The aim is to find, among 9 films with (110) faces, one with an ionisation energy of 3.7 eV (tolerance 0.1 eV). Each candidate is calculated in turn with PBEsol in VASP. Prior to these runs, each structure was relaxed with PBE. Earlier calculations give the band gap of each candidate:

| candidate | crystal structure | film | band gap (eV) |
|---|---|---|---|
| NbBO4(110) | I4_1/amd | 6.7 Å | 2.6 |
| LiInTe2(110) | I-42d | 13.8 Å | 1.6 |
| ZnBeO2(110) | I-42d | 9.1 Å | 2.6 |
| AlP(110) | zinc blende | 7.8 Å | 1.3 |
| TiC(110) | zinc blende | 10.0 Å | 0.2 |
| Si(110) | diamond | 15.5 Å, H-capped | 0.8 |
| Sb4Te3Se3(110) | C2/m | 14.0 Å | 0.6 |
| InSb(110) | – | 12 Å, Sb at the surface | 0.5 |
| BiVO4(110) | I4_1/amd | 10.5 Å | 2.5 |

For films with (110) faces, earlier results mostly pair a larger band gap with a higher ionisation energy, and this guides the search. We start with NbBO4(110), which gives 7.9 eV. Since the value is too high, we pick TiC(110) with its smaller band gap (0.2 eV) and obtain 3.7 eV. The result is within tolerance, so this is the crystal sought, and the search ends after two runs.